The aim is to find the biaxial strain in the (001) plane at which the density of ZrHfO4 (P-4m2) reaches 8.60 g/cm³, within 0.01 g/cm³. Calculations with PBEsol in Quantum ESPRESSO 7.5 are used to answer this. At settings other than -2.25, -1.5, -0.75 and 0 %, no runs could be done.

A first run at 0 % results in 8.40 g/cm³. Up to this point the value was too low. It is known that stretching a crystal usually lowers its density, so the search moved to -1.5 % and obtained 8.60 g/cm³. This meets the target within the tolerance, which ended the search.